To identify which of 14 crystals that contain aluminium has a transverse speed of sound of 2.43 km/s, within 0.09 km/s, candidates are calculated singly with PBE in SIESTA. Known values of mean atomic mass for all candidates are given below.

| candidate | mean atomic mass (u) |
|---|---|
| Al2SbAs (P-4m2) | 62.7 |
| TiAlIrRu (P4mm) | 92.0 |
| Al4RhRu3 (Im-3m) | 64.3 |
| La3AlP (Pm-3m) | 94.9 |
| Al2FeRh (Heusler) | 53.2 |
| ZrAl2Cu (P4/nmm) | 52.2 |
| Al4P3N (P-43m) | 26.9 |
| AlInAs2 (R3m) | 72.9 |
| NbAlO4 (Cmmm) | 30.6 |
| Sc2AlInO6 (R3) | 32.8 |
| Al2RhOs (Heusler) | 86.8 |
| GaAlSb2 (P3m1) | 85.1 |
| AlAgS2 (I-42d) | 49.7 |
| Na2LiAlF6 (Fm-3m) | 19.4 |

Among crystals that contain aluminium, those with a higher mean atomic mass have mostly had a lower transverse speed of sound in earlier results, and the search uses this as a guide.

1. Candidate 1 is TiAlIrRu, and the result is 2.99 km/s.
2. Since the value exceeds the target, a crystal with a higher mean atomic mass is chosen next. This is La3AlP, at 94.9 u, which gives 2.50 km/s.

The search ends here, since this crystal meets the target within the tolerance.